To find a crystal with a band gap of 1.574 eV within 0.040 eV among 11 single layers that contain sulfur, candidates are calculated one after another with LAK in VASP.

The following table collects the mean nearest-neighbour distance of each candidate from earlier calculations.

```
candidate     mean nearest-neighbour distance (Å)
InS                                          2.55
InGe2SbS5                                    2.69
AlS                                          2.31
PtSeS                                        2.44
ScSbTe2S                                     2.85
W3MoS8                                       2.42
Sc2Ge2S5                                     2.63
GaS                                          2.36
Pb2SeS                                       2.74
Pt2SnTe3SeS2                                 2.55
BiSbTe2S                                     2.98
```

Earlier results for single layers that contain sulfur show that those with a larger mean nearest-neighbour distance mostly have a smaller band gap, and this guides the choice of candidates.

1. First, InGe2SbS5 is calculated, giving a band gap of 1.241 eV.
2. This is too low, so a crystal with a smaller mean nearest-neighbour distance is next: InS, with 2.55 Å. It gives 2.161 eV.
3. From a linear estimate, the target should correspond to a mean nearest-neighbour distance of about 2.64 Å. Next is Sc2Ge2S5, whose mean nearest-neighbour distance of 2.63 Å is nearest to that, giving 1.574 eV.

This is the crystal that matches 1.574 eV, found after three runs.